### Crystals that contain carbon screened by minimum direct gap

Out of 10 crystals that contain carbon, one with a minimum direct gap of 0.89 eV is sought, within 0.10 eV. Each candidate is calculated in turn with LDA in ABINIT 10.8.3. Relaxation of the structures was done earlier, using r2SCAN.

The mean atomic mass of every candidate is known beforehand:

| candidate | structure | mean atomic mass (u) |
|---|---|---|
| ZrSiC2 | R3m | 35.83 |
| Rb2PtC2 | P-3m1 | 78.01 |
| Si2GeC5 | Cm | 23.61 |
| Si7C | I-42m | 26.08 |
| K2PtC2 | P-3m1 | 59.46 |
| TiSiC2 | P3m1 | 24.99 |
| SiC | P3m1 | 20.05 |
| Cs2PtC2 | P-3m1 | 96.98 |
| Na2PtC2 | P-3m1 | 53.02 |
| SiC | zinc blende | 20.05 |

For crystals that contain carbon, earlier results show that the minimum direct gap is mostly smaller where the mean atomic mass is higher. This helps in choosing which candidate to try.

The first calculation, for Si2GeC5, gives 1.76 eV. The value lies above the target, so the next candidate needs a higher mean atomic mass. ZrSiC2, with 35.83 u, gives 0.97 eV. This crystal meets the target, which ends the search after two runs.